## Screening crystals that contain carbon by density

We searched 9 crystals that contain carbon for a density of 7.9 g/cm³ within 0.2 g/cm³, running MACE-MPA-0 in MACE on one candidate at a time.

For guidance, the mean atomic mass was already available for every candidate, as listed.

| candidate | mean atomic mass (u) |
|---|---|
| Gd3SbC (Pm-3m) | 121 |
| Ca2Hg2TeC (P-6) | 103 |
| SiPbC2 (R3m) | 65 |
| Hf5C2N3 (C2/m) | 96 |
| Zr3C2N (P6_322) | 52 |
| Si5SnPbC5 (Cm) | 44 |
| Sc5C3N (P6_3mc) | 31 |
| TaNb3C4 (Cmmm) | 63 |
| MnMoCS (P-6m2) | 49 |

We relied on a trend seen earlier for crystals that contain carbon, where those with a higher mean atomic mass mostly also had a higher density. The search began with Si5SnPbC5, at 4.8 g/cm³. To bring the value up, we picked SiPbC2, with a higher mean atomic mass of 65 u, and obtained 7.4 g/cm³. Too low: the next choice was Hf5C2N3, whose mean atomic mass was higher at 96 u. The result was 13.4 g/cm³. The search closed after three runs without a result. Judged by the values obtained and the rule guiding the search, the mean atomic mass sought lay between 65 u and 96 u. None of the candidates not yet computed fell within those limits. The closest value was 7.4 g/cm³, for SiPbC2.